# Finding the biaxial strain in the (0001) plane at which ZnSiN2 (R-3m) has the desired maximum zone-centre phonon frequency without LO shift

Calculations with PBE, run in VASP, are used to find the biaxial strain in the (0001) plane that gives ZnSiN2 (R-3m) a maximum zone-centre phonon frequency without LO shift of 720 cm⁻¹ within 2 cm⁻¹. Runs can be carried out at the following settings only: -3, -2, -1 and 0 %.

The initial run at 0 % gives a value of 704 cm⁻¹.

The first value, obtained at the extreme setting, falls short of the target. Only one side is left open, and the next run, with -2 %, gives 734 cm⁻¹.

Drawing a straight line through the last two results places the target at about -1.1 %. The run is made at -1 %, the nearest setting, and gives 719 cm⁻¹.

The result lies within the tolerance of the target value, so the search is complete after three runs.

All runs described above are listed below in the order in which they were made.

| strain (%) | max. phonon at Γ, no LO shift (cm⁻¹) |
|---|---|
| 0 | 704 |
| -2 | 734 |
| -1 | 719 |